Target: a volume per atom of 15.694 Å³ (tolerance 0.030 Å³) for Co3Sn2 (R-3m), adjusted through the biaxial strain in the (0001) plane. Method: SevenNet-0, SevenNet 0.13.0. Calculations are available only at 0, +1.5, +3 and +4.5 %.

The first run, at 0 %, gives 15.470 Å³. Because stretching a crystal usually gives it more volume and the present value is too low, setting +3 % was taken next. It gave 15.943 Å³. A straight line through the last two runs reaches the target at about +1.4 %. The nearest available setting is +1.5 %, which gives 15.708 Å³. The result agrees with the target of 15.694 Å³ within the tolerance, so no further runs were made.